The task is to find, among 11 crystals that contain vanadium, a crystal with a mean nearest-neighbour distance of 2.65 Å within 0.03 Å. We calculate one candidate after another with r2SCAN, using the unnamed code.

For every candidate, the mean atomic mass is already known. The table shows these values.

\begin{tabular}{lr}
\hline
candidate & mean atomic mass (u) \\
\hline
NbV5CoRh (Pmm2) & 64 \\
NaV2O5 (Pmmn) & 26 \\
LaGdV2O6 (P4/mmm) & 49 \\
VRuN (I-4m2) & 55 \\
Hf3VCo4 (Im-3m) & 103 \\
Hf2V2SiGe (P4mm) & 93 \\
V2WO6 (P4\_2/mnm) & 42 \\
V2GeO4F2 (Pnma) & 31 \\
VBe3O4 (Pm-3m) & 18 \\
VSi3 (I4/mmm) & 34 \\
V2RuWO10 (Pmn2\_1) & 39 \\
\hline
\end{tabular}

Among crystals that contain vanadium, a higher mean atomic mass mostly goes with a larger mean nearest-neighbour distance, according to earlier results. This guides which candidate I pick next.

1. For the first candidate, LaGdV2O6, we obtain 2.08 Å.
2. Because the result is too low, we move to a higher mean atomic mass and choose Hf3VCo4 (103 u). Its result is 2.69 Å.
3. From a linear estimate based on the last two results, we expect the target near a mean atomic mass of 99 u. The nearest remaining candidate is Hf2V2SiGe, at 93 u, which yields 2.60 Å.

The search toward the target of 2.65 Å ends without a match. Based on the results and the rule I follow, the mean atomic mass should lie between 93 u and 103 u, but none of the candidates I have not yet tried falls there. The closest value belongs to Hf3VCo4: 2.69 Å.